### Crystals that contain zinc: screening by Young's modulus

The aim is to identify, among 13 crystals that contain zinc, a crystal with a Young's modulus within 6.0 GPa of 100.3 GPa. The Young's modulus is obtained with PBE+D3 in CP2K for a single candidate at a time. Listed below is the formation energy of each candidate, as found in earlier calculations.

| candidate | formation energy (eV/atom) |
|---|---|
| Zn3Bi2S2Cl8 (C2/m) | -0.9684 |
| ZnGeN2 (R3m) | -0.0914 |
| Sr2Zn4InTl (R-3m) | -0.1932 |
| Li4ZnCdCl8 (F-43m) | -1.6631 |
| ZnIn2S4 (I-4) | -0.7915 |
| CsRbCaZnBr6 (F-43m) | -1.8772 |
| ZnSiN2 (R3m) | -0.5854 |
| ZnSnN2 (P-4m2) | 0.0070 |
| ZnSnSeC (I2_12_12_1) | 0.2605 |
| Cs2CaZnBr6 (Fm-3m) | -1.8982 |
| ZnHg2Te3 (I-4m2) | -0.3063 |
| ZnO (P4_2/mnm) | -1.4235 |
| ZnO (wurtzite) | -1.4541 |

Among crystals that contain zinc, a higher formation energy has generally gone together with a higher Young's modulus in earlier results, and the search makes use of this.

For ZnIn2S4, the first candidate, the calculation yields 54.2 GPa.

This is too low, so a crystal with a higher formation energy is taken next: ZnHg2Te3, whose formation energy is -0.3063 eV/atom. It gives 38.9 GPa.

For ZnHg2Te3, the value departs from the target rather than approaching it, which shows that the formation energy is not all that matters. The search goes on. Since the value is too low, ZnSnSeC is calculated next, its formation energy (0.2605 eV/atom) being higher. The result is 96.0 GPa.

This crystal therefore meets the requirement, and the search ends.